At what biaxial strain in the (110) plane does the volume per atom of RuO2 (rutile) come to 10.351 Å³, within 0.030 Å³? This is answered by calculations with GFN1-xTB, carried out in tblite. The settings covered by the runs are -1.5, 0, +1.5 and +3 %. No other settings can be checked with this data.

Starting at 0 %, the calculation gives 10.554 Å³. The current value is too high, and stretching a crystal usually gives it more volume. The search therefore moves to −1.5 %, which gives 10.368 Å³. Since this falls within the tolerance, the search is complete.